For MoTeSe (P-6m2), we seek the biaxial strain in the (0001) plane that yields a mean nearest-neighbour distance of 2.645 Å to within 0.001 Å, by means of rev-vdW-DF2 calculations in VASP. No settings other than -2, -1, 0, +1 and +2 % were included in the calculations.

At 0 %, the first run returns 2.638 Å. The result to date is too low. It is established that stretching a crystal usually moves its atoms apart, so the search continues with +1 %, for which a value of 2.645 Å is obtained. As this matches 2.645 Å within the tolerance, the procedure is complete after two runs.